Calculations with TPSS in Quantum ESPRESSO determine at which pressure the Fermi velocity of ZnSiN2 (P-6m2) reaches 3.598 ×10⁵ m/s within 0.020 ×10⁵ m/s. All crystal structures were relaxed beforehand with rev-vdW-DF2. Computations were restricted to 0, 2, 4 and 8 GPa.

The calculation at 0 GPa comes first and gives 3.444 ×10⁵ m/s.

The first run, at the limit of the available settings, gave too low a value. Only the settings on one side are left, and 2 GPa is tried next: 3.535 ×10⁵ m/s.

A linear estimate from the last two runs puts the target at about 3.4 GPa. The nearest setting available is 4 GPa, which gives 3.608 ×10⁵ m/s.

This lies within tolerance, so the search stops after three runs.